### Searching among crystals that contain selenium for a wanted minimum direct gap

Among 11 crystals that contain selenium, we look for one with a minimum direct gap of 1.453 eV, to within 0.070 eV. Calculations use r2SCAN+D3(BJ) in the unnamed plane-wave code, one candidate per run. The mean atomic masses of all candidates are available beforehand and listed here:

| candidate | structure | mean atomic mass (u) |
|---|---|---|
| Al4Se3S | P3m1 | 47.1 |
| HSeC2 | C2/c | 26.0 |
| In8Se5S3 | P3m1 | 88.1 |
| CuSeCN | P6_3mc | 42.1 |
| Al8Se5S3 | P3m1 | 44.2 |
| HfSiSe4 | I4_1/amd | 87.1 |
| Zn5CdTe5Se | P3m1 | 96.4 |
| In4Se3S | P3m1 | 91.0 |
| WMoSe2S2 | P3m1 | 83.6 |
| Ga8Se5S3 | P3m1 | 65.6 |
| H4SeCN2 | Pmc2_1 | 15.4 |

The choice is guided by earlier results for crystals that contain selenium, where a higher mean atomic mass mostly went along with a smaller minimum direct gap.

First up is In8Se5S3, which gives 0.961 eV.

Because the result is too low, Ga8Se5S3 is calculated next. Its mean atomic mass of 65.6 u is lower, and it yields 1.601 eV.

The last value is too high. A higher mean atomic mass points to WMoSe2S2, at 83.6 u, which gives 1.482 eV.

That matches the target within the tolerance. This crystal is the one we were looking for.